### Strain along [100] under uniaxial stress that gives Al3NiPtMo (Amm2) the wanted uniaxial stress

Calculations with r2SCAN in VASP are used to find a suitable strain along [100] under uniaxial stress for Al3NiPtMo (Amm2). The target is a uniaxial stress of 3.6 GPa. The tolerance is 0.3 GPa. Calculations are restricted to the settings -2.4, -1.2, +1.2 and +2.4 %.

The first run is at -2.4 %. It gives -2.2 GPa. The value so far is too low. Since more stretching needs more tensile stress, the next setting is taken from the side this points to. That setting is +1.2 %. It gives 1.6 GPa. The last two results define a straight line. This line meets the target at about +3.1 %. The next run uses the nearest setting, +2.4 %, and gives 3.4 GPa. The target of 3.6 GPa is reached within the tolerance. The search stops after three runs.